Among 12 crystals that contain carbon I want to find one with a minimum optical phonon frequency of 56 cm⁻¹, within 4 cm⁻¹. The minimum optical phonon frequency is computed with LDA in SIESTA 5.4.2 for one candidate after another.

The table below lists the volume per atom of every candidate, taken from earlier calculations.

```
candidate	volume per atom (Å³)
HfTaC2 (P4/mmm)	11.3
SiPbTeC (R3m)	25.9
ZrWC2 (P4/mmm)	11.1
Zr3TaC4 (P-6m2)	14.2
YRh3C (Pm-3m)	13.8
MgGeSeC (R3m)	19.3
Nb2AlC (P6_3/mmc)	14.1
HfWC2 (R-3m)	10.9
V2CN (P4/mmm)	8.5
SiC (NiAs type)	8.3
Si2CN4 (P2_1/m)	8.9
Ti2AlC (P6_3/mmc)	13.4
```

Among crystals that contain carbon, a larger volume per atom has mostly gone with a lower minimum optical phonon frequency in earlier results, so I let that steer the search.

To begin, I calculate Nb2AlC and obtain a minimum optical phonon frequency of 86 cm⁻¹.

The result is too high. The next candidate should have a larger volume per atom, so I take MgGeSeC, with 19.3 Å³, and obtain 107 cm⁻¹.

The result for MgGeSeC moved away from the target, against the rule of thumb, so the volume per atom is not all that matters. I carry on with the search. Since the value lies above the target, I choose a crystal with a larger volume per atom. This is SiPbTeC (25.9 Å³), which gives 54 cm⁻¹.

This is near enough to 56 cm⁻¹, and I take this crystal as the one sought.